# A search over the strain along [001] under uniaxial stress for a desired transverse strain in Ag3Sb (Pmm2)

Calculations with r2SCAN in GPAW are used to find the strain along [001] under uniaxial stress at which the transverse strain of Ag3Sb (Pmm2) matches -0.4 %, with a tolerance of 0.1 %. Runs were possible at -2, -1, +1 and +2 % only, and the discussion below is confined to these settings.

The first calculation, at -2 %, gives 0.9 %. At -1 %, the calculation gives 0.4 %. This setting was selected because the preceding value was too high and because a crystal that is stretched in one direction usually shrinks across it. From the last two runs, a linear estimate gives about +0.6 %. Of the available settings, +1 % lies closest, and it yields -0.4 %. The deviation from the target is within the tolerance. The search is accordingly complete after three runs.